# Tuning the lattice parameter a of BiBrO (P4/nmm) through the share of Bi replaced by Sb

To find the share of Bi replaced by Sb that brings the lattice parameter a of BiBrO (P4/nmm) to 3.80 Å within 0.01 Å, a series of SevenNet-l3i5+D3(BJ) calculations was run in SevenNet 0.13.0. Calculations are, however, available only at 0, 25, 50, 75 and 100 %, so the answer must be drawn from these settings alone.

A first calculation at 50 % produces 3.85 Å. The result lies above the target, but one run cannot indicate the direction to move. A second run at 25 % gives 3.89 Å.

Taking the last two results to lie on a straight line gives an estimate of about 81 %, and the run is made at the nearest available setting, 75 %. It gives 3.82 Å. A linear estimate from the last two points places the target near 89 %, so the next run is at 100 %, the closest setting available. It gives 3.80 Å. With the target met to within the tolerance, nothing further is required.